We searched among 11 films with (11-20) faces for one with a surface energy of 0.603 J/m², within 0.020 J/m², calculating the surface energy of one candidate at a time with PBE in the unnamed code.

Earlier calculations had given the mean nearest-neighbour distance for every candidate. These values are collected in the following table.

```
candidate,crystal structure,film,mean nearest-neighbour distance (Å)
MgCd2O3(11-20),P3m1,7.0 Å,2.0381
SnPb4Te2Se3(11-20),R3m,4.5 Å,2.8948
GeSn4C3(11-20),P3m1,9.4 Å,2.2343
BaCaGa4P4(11-20),P-3m1,3.9 Å,2.4313
Al5As3P2(11-20),R3m,8.0 Å,2.4015
Mg2Sn2As3(11-20),R3m,10.1 Å,2.6554
CdSnTe3(11-20),R3m,4.4 Å,2.8611
Ga2BiSb(11-20),R3m,6.7 Å,2.7162
GaInAsP(11-20),R3m,6.2 Å,2.4406
Si5Pb3(11-20),R3m,8.6 Å,2.5575
CuAuSn2(11-20),P-6m2,10.8 Å,2.6494
```

The choice was guided by earlier results for films with (11-20) faces: among them, a larger mean nearest-neighbour distance mostly came with a lower surface energy. Starting with SnPb4Te2Se3(11-20), we found a surface energy of 0.158 J/m². Since the value was below the target, the search moved to a smaller mean nearest-neighbour distance with GaInAsP(11-20), at 2.4406 Å, which gave 0.600 J/m². This crystal fell within the tolerance, so the search was complete after two runs.